The question is at which pressure the volume per atom of HfGeO4 (I4_1/a) reaches 9.776 Å³, within 0.040 Å³. We answer it with SevenNet-l3i5 calculations in SevenNet. We can only run the calculation at a fixed set of settings, namely 0, 5, 10 and 20 GPa.

The first run, at 0 GPa, gives 10.569 Å³. The value so far is too high. We know that pressure lowers the volume per atom, so the next setting should lie on the side that corrects this. That points to 10 GPa, which gives 10.133 Å³. Using a straight line through the two latest runs, we'd expect the target at about 18.2 GPa. We run the nearest setting, 20 GPa, and get 9.778 Å³. That meets the target of 9.776 Å³ within the tolerance. The search took three runs in total.